## AlCuO2 (P6_3/mmc): setting the strain normal to the plane by biaxial strain in the (0001) plane

The question is which biaxial strain in the (0001) plane brings the strain normal to the plane of AlCuO2 (P6_3/mmc) to 0.680 %, within 0.080 %. Calculations with CHGNet 0.3.0 in the chgnet package answer it. Runs are possible only at -2, -1, +1 and +2 %.

At −1 %, the first result is 0.448 %.

So far the result is too low. Since a crystal that is stretched in a plane usually gets thinner across it, the next setting is −2 %. It gave 0.862 %.

No setting meets the target. The neighbouring settings −2 % and −1 % bracket 0.680 %. Neither result is within the tolerance. The closer one is −2 %, at 0.862 %. A straight line between the two reaches 0.680 % at about −1.6 %.